This report follows a search among 11 crystals of space group Cm. The target is a Young's modulus of 73.9 GPa within 0.5 GPa, and we calculate each candidate with GFN1-xTB in tblite. For each candidate, the mean nearest-neighbour distance is already known from earlier calculations:

| candidate | mean nearest-neighbour distance (Å) |
|---|---|
| Ga5SbAs4 | 2.51 |
| B4P3N | 1.80 |
| Al3Ga3As5P | 2.42 |
| AlGa4As3P2 | 2.43 |
| Al2GaAs2P | 2.40 |
| AlGa4InAs6 | 2.47 |
| AlGa3In2As3P3 | 2.43 |
| In6SbAsP4 | 2.60 |
| AlGa7As6P2 | 2.45 |
| Al6GaAs6P | 2.40 |
| AlGa5As6 | 2.47 |

Among crystals of space group Cm, a larger mean nearest-neighbour distance mostly goes with a lower Young's modulus, according to earlier results. The search uses this to pick candidates. Our first calculation, for Al2GaAs2P, yields a Young's modulus of 83.7 GPa. Too high. We therefore turn to AlGa4As3P2, whose mean nearest-neighbour distance is larger at 2.43 Å, and obtain 82.8 GPa. We are above the target and move to a larger mean nearest-neighbour distance: AlGa7As6P2, at 2.45 Å, yields 73.7 GPa. With this result the crystal matches 73.9 GPa, and the search stops after three runs.